The target is a maximum zone-centre phonon frequency without LO shift of 225 cm⁻¹ for TiRu (CsCl type), with a tolerance of 1 cm⁻¹. The setting to be varied is the pressure. All runs use PBE in CP2K. Calculations are available only at the following settings: 0, 1.5, 3 and 4.5 GPa.

We begin at 4.5 GPa. The result is 228 cm⁻¹.

The value from the first run is too high. That run used the outermost setting, so nothing lies further in that direction. We therefore turn to 1.5 GPa, and obtain 221 cm⁻¹.

A straight line through the last two runs reaches the target at about 3.2 GPa. The nearest available setting is 3 GPa. It gives 225 cm⁻¹.

The result is close enough to 225 cm⁻¹. The search is complete after three runs.